### Screen of crystals that contain tin by band gap

The target is a band gap of 4.2 eV, with a tolerance of 0.2 eV, among 10 crystals that contain tin. Each candidate is calculated in turn with SCAN in VASP.

Each candidate's volume per atom comes from earlier calculations and is shown in the following table.

| candidate | structure | volume per atom (Å³) |
|---|---|---|
| SnO2 | rutile | 12.05 |
| Si3SnO8 | Cmmm | 8.77 |
| Pd3Sn | Fm-3m | 15.89 |
| Sn2SbI | P3m1 | 37.81 |
| SnSiO4 | I4_1md | 9.94 |
| SnSiO4 | Pmmm | 10.02 |
| ThPtSn | half-Heusler | 25.59 |
| Li2AuSn | F-43m | 16.37 |
| GeSn | P-3m1 | 28.79 |
| Mg4SiSnO8 | F-43m | 10.30 |

Earlier results for crystals that contain tin show that those with a larger volume per atom mostly have a smaller band gap. This guides the choice of candidates.

A first calculation for GeSn yields a band gap of 0.0 eV. That is too low, so a crystal with a smaller volume per atom comes next: Si3SnO8, with 8.77 Å³. It gives 4.3 eV. This crystal is the one that was looked for, found after two runs.